Among 14 films that contain beryllium, the task is to find a crystal whose electron affinity is 1.43 eV to within 0.10 eV. The electron affinity is calculated with PBE, in VASP, candidate by candidate. Earlier calculations give the following mean nearest-neighbour distance for each candidate.

| candidate | crystal structure | film | mean nearest-neighbour distance (Å) |
|---|---|---|---|
| Be3Se2S(11-20) | – | 11 Å, S at the surface | 2.132 |
| MgBeO2(11-20) | P3m1 | 6.1 Å | 1.651 |
| MgBe3O4(010) | Cm | 5.7 Å | 1.618 |
| MgBe2Pb2S5(100) | C2/m | 19.3 Å | 2.293 |
| LiBeAs(100) | – | 9 Å, Li at the surface | 2.376 |
| BeO(100) | P4_2/mnm | 4.6 Å | 1.553 |
| Zn2BeHg2Te5(11-20) | R3m | 6.6 Å | 2.627 |
| CaBe2CS(11-20) | P3m1 | 6.9 Å | 1.916 |
| BeTe(10-10) | wurtzite | 13.8 Å | 2.408 |
| Zn3Be3Se2S4(010) | Cm | 5.6 Å | 2.136 |
| BeCd2Se2S(010) | Imm2 | 18.4 Å | 2.352 |
| ZnBeTeS(11-20) | R3m | 7.8 Å | 2.253 |
| LiBeP(100) | P4/nmm | 3.6 Å | 2.208 |
| Mg2BeCd2Te5(11-20) | R3m | 9.0 Å | 2.683 |

Earlier results suggest that, within films that contain beryllium, the electron affinity is mostly larger where the mean nearest-neighbour distance is larger. This informs the next choice.

The search starts with Zn2BeHg2Te5(11-20), which gives 3.95 eV. That is too high. The next candidate has a smaller mean nearest-neighbour distance: MgBeO2(11-20) (1.651 Å), which gives 2.11 eV. As the value is above the target, BeO(100) is chosen next for its smaller mean nearest-neighbour distance of 1.553 Å. It yields 1.43 eV. The search ends with this crystal, which meets the target after three runs.